## The volume per atom of KZnSb (P-6m2) as a function of the biaxial strain in the (0001) plane

For KZnSb (P-6m2), the volume per atom depends on the biaxial strain in the (0001) plane. The aim is a volume per atom of 31.404 Å³, within 0.100 Å³. We calculate it with PBEsol in GPAW. Runs are possible at 0, +1.5, +3 and +4.5 %, and at no other setting.

The first setting is 0 %. It gives 30.596 Å³. The current value is too low. We recall that stretching a crystal usually gives it more volume. This points to +1.5 % as the next setting, and the calculation gives 31.384 Å³. This lies within the tolerance of the target, so the search ends.